I wanted to find which of 14 crystals that contain hydrogen has a Young's modulus of 69.7 GPa, within 2.0 GPa, calculating the Young's modulus for one candidate at a time with PBE in GPAW 26.7.0.

For each candidate, the mean nearest-neighbour distance from earlier calculations is as follows.

| candidate | mean nearest-neighbour distance (Å) |
|---|---|
| Li2PdH4 (I4/mmm) | 1.81 |
| KNaH2 (P4/mmm) | 2.65 |
| K3NaH4 (Pm-3m) | 2.75 |
| LuTi3H8 (Pm-3m) | 1.96 |
| AlH3 (Fd-3m) | 1.72 |
| AlGa3H12 (R-3m) | 1.75 |
| SrReH9 (P6_3/mmc) | 1.78 |
| AlGaH6 (Imma) | 1.74 |
| CaReH9 (P6_3/mmc) | 1.77 |
| YH3 (ReO3 type) | 2.12 |
| Cs4HI2F (Cmmm) | 3.24 |
| RbKH2 (R-3m) | 2.90 |
| NaLiSiH6 (F-43m) | 1.74 |
| KNa3H4 (Pm-3m) | 2.55 |

I guide the choice by a trend seen in earlier results for crystals that contain hydrogen: those with a larger mean nearest-neighbour distance mostly have a lower Young's modulus. I started with Li2PdH4 and obtained 31.0 GPa. Since the value falls short of the target, I took AlH3, whose mean nearest-neighbour distance is smaller at 1.72 Å. The result was 73.8 GPa. The result is above the target. Next came CaReH9, with a larger mean nearest-neighbour distance of 1.77 Å, which gave 34.2 GPa. To bring the value up, I picked AlGaH6, with a smaller mean nearest-neighbour distance (1.74 Å), and got 69.2 GPa. With this result inside the tolerance, I have found the crystal, after four runs.